The task: find, among 11 crystals that contain bromine, one with an effective hole mass of 1.43 mₑ, to within 0.06 mₑ. Each candidate is calculated separately with SCAN in GPAW 26.7.0. The table lists the minimum direct gap for each candidate. These values come from earlier calculations.

```
candidate          structure  minimum direct gap (eV)
KSr2AsBr2              P-6m2                    0.907
CsPbBr3     cubic perovskite                    1.868
Cs2AgBiBr6             Fm-3m                    2.496
CsTlBr2                P-3m1                    3.595
KPbBr3      cubic perovskite                    1.843
CsSnBr3     cubic perovskite                    0.668
Cs2LiBiBr6             Fm-3m                    3.497
Cs2NaBiBr6             Fm-3m                    3.482
NaBr               rock salt                    4.989
CsGeBr3     cubic perovskite                    0.667
KBr                rock salt                    5.070
```

Earlier results for crystals that contain bromine show that a larger minimum direct gap mostly goes with a larger effective hole mass. This guides the choice. The search begins with KPbBr3, which gives 0.16 mₑ. The result is below the target. Next: a crystal with a larger minimum direct gap, namely NaBr (4.989 eV). Result: 1.04 mₑ. This is too low. So the next crystal should have a larger minimum direct gap. We take KBr, with minimum direct gap 5.070 eV. It gives 1.37 mₑ. That matches the target. The search stops here.